We look for the biaxial strain in the (11-20) plane that brings the mean nearest-neighbour distance of Ge5SnN8 (R-3m) to 1.942 Å, with a tolerance of 0.002 Å, using r2SCAN calculations in VASP 6.6.1. Calculations are possible at -2.4, -1.6, -0.8 and 0 %, but not at any setting in between.

A first run at −0.8 % yields 1.932 Å.

Our value is too low. It is known that stretching a crystal usually moves its atoms apart, so the search continues with 0 %. This gives 1.943 Å.

The target of 1.942 Å is met within the tolerance, and the search ends here.